Among 9 crystals that contain nitrogen, the goal is a density of 11.19 g/cm³, within 0.30 g/cm³. Candidates are calculated individually with PBEsol using VASP 6.6.1. For each candidate, the known mean atomic mass is given in the following table.

```json
[
  {"candidate": "WMo3N4 (P2/m)", "mean atomic mass (u)": 66.0},
  {"candidate": "Al2B3N5 (Imm2)", "mean atomic mass (u)": 15.6},
  {"candidate": "Li14P2N6O3 (P-3)", "mean atomic mass (u)": 11.6},
  {"candidate": "NbMoCN (P3m1)", "mean atomic mass (u)": 53.7},
  {"candidate": "Ti4BS2N (P-3m1)", "mean atomic mass (u)": 35.1},
  {"candidate": "BAsPN (P3m1)", "mean atomic mass (u)": 32.7},
  {"candidate": "CaLi4N2 (I4_1/amd)", "mean atomic mass (u)": 13.7},
  {"candidate": "Hf2NbVN4 (Cm)", "mean atomic mass (u)": 69.6},
  {"candidate": "Y3CdN (Pm-3m)", "mean atomic mass (u)": 78.6}
]
```

For crystals that contain nitrogen, earlier results show that those with a higher mean atomic mass mostly have a higher density. That helps decide which candidate to try next.

The first candidate, Al2B3N5, gives 3.44 g/cm³. Since the result is too low, I moved to a crystal with a higher mean atomic mass, namely Hf2NbVN4 (69.6 u), which gives 10.92 g/cm³. This crystal matches the target within tolerance, which ends the search.